### Screening of crystals of space group Imma for a target maximum zone-centre phonon frequency without LO shift

The search covers 14 crystals of space group Imma, with the aim of finding a maximum zone-centre phonon frequency without LO shift of 323 cm⁻¹ (tolerance 50 cm⁻¹). Candidates were calculated one after another with PET-OMat-S in UPET. For each candidate, the mean nearest-neighbour distance is available from earlier calculations and is given in the following table.

```
candidate  mean nearest-neighbour distance (Å)
Zr2SiN4                                 2.0051
ZrFePd                                  2.6900
ZnSiH6                                  1.6195
BaHfV2O7                                2.0250
BaHfSn2O7                               2.1290
AlCuPt                                  2.5423
ZnSnH6                                  1.8281
NbCoRu                                  2.5932
PtSnSe4                                 2.5718
Si5Sn2                                  2.4465
TiTaMo                                  2.7433
AlPtPb                                  2.7614
ZnCoNiO4                                1.9232
ZnGeH6                                  1.6868
```

Within crystals of space group Imma, earlier results link a larger mean nearest-neighbour distance to a lower maximum zone-centre phonon frequency without LO shift in most cases. The candidates were chosen on this basis.

For ZnSiH6, the first candidate, the calculated maximum zone-centre phonon frequency without LO shift is 1899 cm⁻¹. Too high. Moving to a larger mean nearest-neighbour distance, the next candidate is AlPtPb (2.7614 Å), which yields 237 cm⁻¹. A straight line through the last two points reaches the target at a mean nearest-neighbour distance of about 2.7023 Å. Among the candidates not yet calculated, ZrFePd (2.6900 Å) is closest and yields 304 cm⁻¹. This crystal meets the criterion, and the search stops here.